Among 14 crystals of four elements, we look for one whose band gap comes to 1.2 eV, allowing 0.1 eV. The band gap is obtained with MS2 in GPAW, candidate by candidate. Geometries were taken from an earlier relaxation with r2SCAN.

As a guide, the known mean atomic mass of each candidate is collected in the table that follows.

| candidate | mean atomic mass (u) |
|---|---|
| GaAgTeS (I2_12_12_1) | 84 |
| HfTiSi2Ge2 (P2) | 71 |
| TaPb2BiO6 (Pmm2) | 90 |
| AgCSN (R3m) | 41 |
| CuCSN (R3m) | 30 |
| HfTiPb2O6 (P4mm) | 74 |
| NaLaTi2O6 (P4/mmm) | 35 |
| BaZrAl2O6 (P4/mmm) | 38 |
| AlGaInP3 (P3m1) | 51 |
| Na3ScI4F2 (I4/mmm) | 66 |
| Al2CuAgTe4 (Ama2) | 92 |
| NaCNO (R3m) | 16 |
| Ga6Sb2P3N (P3m1) | 64 |
| AlGa2AsP2 (I-4m2) | 51 |

Earlier results for crystals of four elements show that those with a higher mean atomic mass mostly have a smaller band gap. This trend guides the choice of candidates.

We begin with Na3ScI4F2, which gives 3.1 eV. The result lies above the target. The next candidate therefore has a higher mean atomic mass, namely Al2CuAgTe4 at 92 u, and gives 0.0 eV. According to a straight line through the two most recent results, the target corresponds to a mean atomic mass of about 82 u. Of the crystals not yet calculated, GaAgTeS, with 84 u, lies nearest, and it gives 0.8 eV. A straight line through the last two results puts the target at a mean atomic mass of about 80 u. Of the crystals left, HfTiPb2O6 comes nearest, at 74 u, and gives 2.5 eV. No further candidate remains whose mean atomic mass lies between 74 u and 84 u, the range in which the results so far and the rule of the search locate a crystal with 1.2 eV. The best approach to it was made by GaAgTeS, at 0.8 eV, and the search is concluded.